We have 12 sheets that contain zirconium and want one with an ionisation energy of 6.795 eV, within 0.040 eV. The ionisation energy is calculated for one candidate at a time, with LDA using GPAW. The crystal structures were relaxed beforehand with r2SCAN+D3(BJ), a different method from the one used for these values.

Earlier calculations already give the band gap of each candidate, as listed in the table below.

\begin{tabular}{lrr}
\hline
candidate & form & band gap (eV) \\
\hline
Zr2Hf3S10 & single layer & 1.0 \\
ZrHfSn2S8 & single layer & 1.2 \\
ZrHfSe4 & 2 layers & 0.3 \\
ZrSn3S8 & single layer & 0.6 \\
ZrPbBr6 & 3 layers & 2.6 \\
ZrHfSe2S2 & 2 layers & 0.5 \\
ZrSe3 & single layer & 0.4 \\
ZrHfSe3S & 3 layers & 0.4 \\
ZrSeS & single layer & 0.7 \\
ZrS3 & 2 layers & 1.0 \\
ZrSn3Se8 & 2 layers & 0.2 \\
Zr2HfSe6 & 3 layers & 0.4 \\
\hline
\end{tabular}

The choice is guided by earlier results for sheets that contain zirconium. In these, a larger band gap mostly comes with a higher ionisation energy.

First we calculate ZrSn3Se8 and obtain 6.144 eV. Below the target: a larger band gap is needed, and Zr2Hf3S10, at 1.0 eV, gives 6.556 eV. As the value falls short of the target, a crystal with a larger band gap is chosen next. This is ZrHfSn2S8, at 1.2 eV, and the result is 6.781 eV. Since the result lies within the tolerance of the target, this is the crystal we were searching for.